For KNaZrN2 (P-4m2), we search for the biaxial strain in the (100) plane that yields a volume per atom of 18.527 Å³, allowing a deviation of 0.020 Å³. Each trial is a calculation with LDA in CP2K 2026.2. Runs can be made at -2, -1, 0 and +2 %, but not at values in between or beyond these.

Starting at +2 %, we obtain 18.701 Å³. The result up to this point is too high. It is known that stretching a crystal usually gives it more volume, so the setting has to be shifted accordingly, and with −1 % the calculation gives 18.385 Å³.

A straight line through the last two runs reaches the target at about +0.3 %. The nearest available setting is 0 %, and there the result is 18.536 Å³. The run at 0 % gives 18.536 Å³, which meets the target of 18.527 Å³. In total, three runs were needed.

The following table brings together all of these runs and keeps them in the order in which they were made.

\begin{tabular}{lr}
\hline
strain (\%) & volume per atom (Å³) \\
\hline
2 & 18.701 \\
-1 & 18.385 \\
0 & 18.536 \\
\hline
\end{tabular}